Question: at which pressure does the mean nearest-neighbour distance of SrZrAl2O6 (Imm2) reach 1.965 Å, within 0.001 Å? Answered by calculations with CHGNet 0.3.0 in the chgnet package. Only the settings 0, 1.5, 3 and 6 GPa are available for calculation.

The first run is at 0 GPa and gives 1.975 Å. The value so far is too high. Since pressure usually brings the atoms closer together, the next setting is 1.5 GPa, on the side this indicates. It gives 1.971 Å.

By a straight line through the last two points, the target lies at about 3.8 GPa. Next run at 3 GPa, the nearest possible setting, gives 1.966 Å. That meets the target: 3 GPa, with 1.966 Å, after three runs.